### Finding the right band gap among crystals that contain hafnium

To find which of 9 crystals that contain hafnium has a band gap of 6.07 eV within 0.30 eV, we run DD-PBE0 calculations in the unnamed plane-wave code, one candidate at a time. Before these calculations, all structures were relaxed with r2SCAN.

Below we list the mean atomic mass, which is already available for all candidates.

| candidate | mean atomic mass (u) |
|---|---|
| HfSi3O8 (Immm) | 33 |
| HfO2 (rutile) | 70 |
| Hf3SiO8 (Immm) | 58 |
| Hf2SiGeO8 (I-4m2) | 49 |
| HfRhBi (half-Heusler) | 163 |
| HfRhSb (half-Heusler) | 134 |
| HfSiO4 (I4_1md) | 45 |
| HfRhP (half-Heusler) | 104 |
| HfSiO4 (I4_1/amd) | 45 |

The choice is guided by earlier results for crystals that contain hafnium: those whose mean atomic mass is higher mostly have a band gap that is smaller.

The search opens with HfRhSb, and its band gap is 1.41 eV.

The value falls short, so we move to Hf3SiO8, with a lower mean atomic mass of 58 u, and obtain 5.00 eV.

From a linear estimate based on the last two results, the target lies at a mean atomic mass of about 35 u. Among those left, HfSi3O8 is nearest (33 u) and gives 6.52 eV.

Since the result is above the target, the next candidate should have a higher mean atomic mass. We pick HfSiO4 (I4_1md) (45 u), which gives 5.86 eV.

This is the crystal we were looking for, so the search stops here.